Search over share of Sc replaced by Al for a specified density of ScN (rock salt)

At what share of Sc replaced by Al does ScN (rock salt) have a density of 4.488 g/cm³, within 0.010 g/cm³? This is determined by calculation, using LDA in VASP. For this study, calculations are possible at 0, 25, 50, 75 and 100 % and at no other setting.

The first run, at 100 %, gives 4.197 g/cm³. The initial run was made at a limit of the range, and its value is below the target. With only one side left to explore, the next run is 50 %. The result is 4.266 g/cm³. The step helped but did not go far enough. The next run, at 25 %, gives 4.365 g/cm³. That was in the right direction but short of the target. Going further, to 0 %, gives 4.489 g/cm³. That lies within tolerance, and no further runs are needed. For exactly 4.488 g/cm³, interpolation between the runs gives a setting of about 0.2 %.